### Choosing a crystal with a set minimum direct gap from a group of crystals of space group R3m that contain phosphorus

The task was to find which of 11 crystals of space group R3m that contain phosphorus had a minimum direct gap of 1.01 eV, within 0.06 eV. The minimum direct gap was calculated with PBE in Quantum ESPRESSO for one candidate at a time. For each candidate, the formation energy was known from earlier calculations. The values were as follows.

| candidate | formation energy (eV/atom) |
|---|---|
| Al2Ga3P5 | -0.5110 |
| K4BeAsP | -0.4062 |
| Al4GaP5 | -0.5941 |
| Al4SbAs2P | -0.4019 |
| Al6GaP7 | -0.6063 |
| Al4Ga3As3P4 | -0.4871 |
| Al2GaIn4P7 | -0.3481 |
| AlIn6P7 | -0.2828 |
| Al3Ga2As2P3 | -0.4977 |
| AlInAsP | -0.3510 |
| Al3B2As3P2 | -0.1895 |

Earlier results showed a trend for crystals of space group R3m that contain phosphorus: those with a higher formation energy mostly had a smaller minimum direct gap. This guided which candidate was tried.

The first calculation was for Al3B2As3P2, and the result was 0.64 eV.

Since the result was below the target, I moved to a lower formation energy and took AlIn6P7 (-0.2828 eV/atom). This gave 0.65 eV.

Because the result was too low, the search turned to a lower formation energy. AlInAsP, with a formation energy of -0.3510 eV/atom, gave 0.60 eV.

With AlInAsP, the value moved away from the target instead of toward it. This showed that the formation energy alone did not decide the result, and the search was continued. Since the result was below the target, I moved to a lower formation energy and took K4BeAsP (-0.4062 eV/atom). This gave 1.04 eV.

This crystal was therefore the one sought, found after four runs.